Goal: a lattice parameter b of 9.67 Å for ZrSi2O6 (C222), within 0.02 Å, by adjusting the pressure. Calculations: PET-OMAD-S, UPET 0.3.1. Runs are possible at 0, 1.5, 3, 4.5 and 6 GPa and at no other settings.

The first run, at 0 GPa, gives 9.91 Å.

The result so far is too high. Since pressure usually shortens the lattice parameters, I moved to 3 GPa, which gives 9.75 Å.

Drawing a straight line through the last two results puts the target near 4.5 GPa. So next is 4.5 GPa, giving 9.66 Å.

That is close enough to 9.67 Å, so I ended the search here.